### The band gap of CaCdAsI (Pmm2) as a function of strain along [001] under uniaxial stress

Calculations with GLLB-SC, performed in GPAW, are used to determine the strain along [001] under uniaxial stress at which the band gap of CaCdAsI (Pmm2) equals 2.29 eV to within 0.01 eV. The calculations were performed on structures that had been relaxed with PBEsol beforehand. Within this study, a crystal can be evaluated at 0, +1, +2 and +3 % only.

The initial setting is 0 %. This gives 2.33 eV.

The first run lay at the limit of the available settings, and its value is too high. Of the settings left, +1 % is taken next. The result is 2.28 eV.

At +1 % the value of 2.28 eV meets the target, and the search concludes after two runs.